# Data for bismuth-doped crystals: locating a given change in volume per atom

A change in volume per atom of 1.4 %, to within 0.1 %, is sought among 13 bismuth-doped crystals. Each candidate in turn is calculated with PET-OMat-S in UPET.

The table below gives the distance to the site's neighbours of each candidate, taken from earlier calculations.

\begin{tabular}{lrrr}
\hline
candidate & crystal structure & defect & mean distance to neighbours (Å) \\
\hline
Si4Ge & Imm2 & Bi-doped, cell of 30 atoms & 2.67 \\
SnPbSeS & Pmm2 & Bi-doped, cell of 32 atoms & 3.14 \\
CaPd2Ge2 & I4/mmm & Bi-doped, −1.5\% biaxial strain in the (001) plane, cell of 25 atoms & 2.77 \\
TaAs & I4\_1md & Bi-doped, cell of 36 atoms & 2.78 \\
Ni8Si3Ge5 & Pm & Bi-doped, cell of 32 atoms & 2.61 \\
TiNi4SiO8 & F-43m & Bi-doped, cell of 28 atoms & 2.31 \\
La4MgS6O & P6\_3mc & Bi-doped, cell of 48 atoms & 2.83 \\
Ge3N4 & I-43d & Bi-doped, cell of 28 atoms & 2.19 \\
Sn3Pb3Se5S & P3m1 & Bi-doped, cell of 48 atoms & 2.96 \\
CaMgF4 & P4/mmm & Bi-doped, cell of 24 atoms & 2.49 \\
InTe & rock salt & Bi-doped, cell of 32 atoms & 3.17 \\
K2Sn2O3 & R-3m & Bi-doped, cell of 28 atoms & 2.10 \\
MoSi2 & P6\_222 & Bi-doped, cell of 27 atoms & 2.78 \\
\hline
\end{tabular}

Earlier results for bismuth-doped crystals show that those with a larger distance to the site's neighbours mostly have a smaller change in volume per atom. This trend, which holds for bismuth-doped crystals, guides the choice of candidates. First, Bi-doped CaPd2Ge2 is calculated, giving a change in volume per atom of 2.4 %. Since the result exceeds the target, Bi-doped La4MgS6O is chosen next for its larger distance to the site's neighbours of 2.83 Å. Its value is 1.4 %. This is the crystal sought, as its value is close enough to 1.4 %.